We search 15 crystals of space group P2 for a maximum zone-centre phonon frequency without LO shift of 788.76 cm⁻¹, within 30.00 cm⁻¹. Candidates are calculated one by one with SevenNet-l3i5 in SevenNet. The table below shows the mean nearest-neighbour distance of each candidate, as found in earlier calculations.

| candidate | mean nearest-neighbour distance (Å) |
|---|---|
| SnSiO4 | 1.722 |
| ZnCd5SeS5 | 2.499 |
| HfSiSnO6 | 1.770 |
| TiTaMoSi6 | 2.543 |
| ZrMoSi4 | 2.575 |
| Co2ReWO8 | 1.909 |
| TiNbVSi6 | 2.524 |
| ZrSiSnO6 | 1.775 |
| SiGe2PbO8 | 1.846 |
| TiTaNbSi6 | 2.564 |
| ZnCdW2O8 | 1.933 |
| Li6BiAsO8 | 1.985 |
| HfNbVSi6 | 2.543 |
| HfSiGeO6 | 1.703 |
| NbVWSi6 | 2.523 |

Earlier results for crystals of space group P2 link the two properties: a larger mean nearest-neighbour distance usually means a lower maximum zone-centre phonon frequency without LO shift. We use this to choose.

TiTaNbSi6 is tried first. Its maximum zone-centre phonon frequency without LO shift is 396.26 cm⁻¹. The result falls short of the target, so a smaller mean nearest-neighbour distance is needed. Li6BiAsO8 has 1.985 Å and gives 673.18 cm⁻¹. A straight line through the last two results puts the target at a mean nearest-neighbour distance of about 1.743 Å. The closest remaining candidate is SnSiO4, at 1.722 Å. It gives 1024.27 cm⁻¹. With a straight line through the last two results, we expect the target near a mean nearest-neighbour distance of 1.898 Å. We take Co2ReWO8 (1.909 Å) and get 768.52 cm⁻¹. This is the crystal we looked for.